**A target density sought across crystals of two elements**

The aim is to identify, among 13 crystals of two elements, a crystal whose density is 10.023 g/cm³ to within 0.300 g/cm³. Candidates are calculated one after another with rev-vdW-DF2 using VASP.

The mean atomic mass of each candidate is already known and is listed below.

| candidate | mean atomic mass (u) |
|---|---|
| MnSn (P2_13) | 86.8 |
| PtO2 (CdI2 type) | 75.7 |
| PtTe2 (CdI2 type) | 150.1 |
| Te2C (Pa-3) | 89.1 |
| PF5 (P6_3/mmc) | 21.0 |
| YCl (zinc blende) | 62.2 |
| CuTe (Pmmn) | 95.6 |
| FeBr2 (CdI2 type) | 71.9 |
| InCl (Cmcm) | 75.1 |
| H2O (I4_1/amd) | 6.0 |
| AuS2 (Fmmm) | 87.0 |
| CoCl3 (P6_3/mcm) | 41.3 |
| Pd2Si (P6_3/mmc) | 80.3 |

Among crystals of two elements, a higher mean atomic mass has mostly gone with a higher density in earlier results, and the search uses this as a guide.

For YCl, the first crystal calculated, the density is 3.511 g/cm³.

Since the result is below target, PtTe2 is chosen for its higher mean atomic mass of 150.1 u. It gives 9.934 g/cm³.

With this result the target of 10.023 g/cm³ is met within the tolerance, and this crystal is therefore the answer.